The target is an electronic permittivity of 8.889, within 0.100. The candidates are 12 crystals that contain lithium. Each run uses r2SCAN in the unnamed code on one candidate.

For each candidate, the band gap is already known from previous calculations. The table collects these values.

```
candidate     structure  band gap (eV)
LiSiBO4             I-4            7.4
Li2YSbTeSe3          Pm            1.3
Ca2LiMg2B3N6       Fmmm            2.6
Li2Ga2SeS3           C2            3.4
LiBr          rock salt            5.9
LiAgCl2          Pmn2_1            2.9
Li2CdSnS4        Pmn2_1            2.5
K2Li2GeSe4         Fddd            1.9
LiAlTe2           I-42d            2.8
Li2BrCl            P3m1            5.8
LiAlO2            I-42d            5.9
Li2CuPS4            I-4            2.4
```

Within crystals that contain lithium, the electronic permittivity is mostly lower where the band gap is larger. This rule from earlier results directs the search. Candidate 1 is LiBr, with an electronic permittivity of 3.216. The value is below the target. The next candidate should have a smaller band gap. Li2YSbTeSe3 has 1.3 eV, and it gives 8.823. This is within the tolerance. This crystal is the one sought.